A target formation energy sought within crystals of space group C2/m that contain rhodium

The aim is to identify, among 9 crystals of space group C2/m that contain rhodium, one whose formation energy equals -0.80 eV/atom within 0.06 eV/atom. Each candidate is calculated separately in SIESTA 5.4.2 using PBEsol.

The following table lists the candidates together with their mean atomic mass, which is already known.

```
candidate   mean atomic mass (u)
NaLi2Rh3O6                 36.80
RhRu5                     101.38
Al3Ni2Rh                   50.21
CoRh                       80.92
Rh3Te4                    117.02
Na2LiRh3O6                 38.14
Ni2RhTe4                  104.39
CoPt2Rh                   138.00
Fe3Ni8Rh                   61.67
```

Among crystals of space group C2/m that contain rhodium, earlier results indicate that a higher mean atomic mass mostly goes with a higher formation energy. The choice of candidates follows this trend.

The search begins with RhRu5, for which the calculated formation energy is 0.09 eV/atom. With the value too high, Al3Ni2Rh is chosen next for its lower mean atomic mass of 50.21 u. The calculation returns -0.76 eV/atom. This lies within the tolerance around the target of -0.80 eV/atom, so this crystal is the one sought. The search required two runs.